## Finding a crystal with a given minimum direct gap among crystals that contain tin

This example searches among 11 crystals that contain tin. The goal is a minimum direct gap of 0.71 eV, within 0.10 eV. Each run calculates one candidate with LDA in GPAW. All structures were first relaxed. This was done with rVV10. For every candidate we already know the mean atomic mass. The table gives it.

```
candidate     structure  mean atomic mass (u)
Ge6Sn2Te3Se5         Pm                    91
SnH9C3I          P2_1/m                    21
Sn2Pb6Te3Se5         Pm                   141
GeSnF4             P2_1                    45
ZrSn3S8           P-3m1                    59
GeSnSeS              Pm                    76
GeSnBi4Te8         C2/m                   146
GeSnSe2          Pmc2_1                    87
Sn3Se2S4          P-3m1                    71
SnBiSbTe4           R3m                   137
PtSn2Se3S3           Cm                    85
```

Earlier results for crystals that contain tin show that those with a higher mean atomic mass mostly have a smaller minimum direct gap. We use this to choose the next candidate. The first candidate is GeSnBi4Te8. Its minimum direct gap comes out as 0.37 eV. The result lies below the target. So we turn to SnBiSbTe4, which has a lower mean atomic mass of 137 u. Its value is 0.20 eV. For SnBiSbTe4 the value moved the wrong way. The rule of thumb fails here. The mean atomic mass alone does not decide the result. We continue. We are too low. A crystal with a lower mean atomic mass should help. Ge6Sn2Te3Se5 has 91 u and gives 0.55 eV. A linear estimate from the last two results gives a mean atomic mass of about 70 u. Among the crystals left, Sn3Se2S4 is nearest, at 71 u. There we get 0.72 eV. This matches the target of 0.71 eV, so this crystal is the answer.